In this example, runs with PBEsol in VASP 6.6.1 are made at different settings of pressure until the mean nearest-neighbour distance of Pb5Te4S (I4/mmm) lies within 0.0030 Å of 3.0336 Å. Runs can be carried out at 0, 1, 2, 3 and 4 GPa, and at no other setting.

A first calculation at 0 GPa gives 3.1006 Å. The current value is too high, and pressure usually brings the atoms closer together. Accordingly, 1 GPa is chosen next. It gives 3.0821 Å.

The last two results, joined by a straight line, meet the target at about 3.6 GPa. At 4 GPa, the available setting closest to this, the result is 3.0338 Å. This meets the target of 3.0336 Å within the tolerance. The search is complete.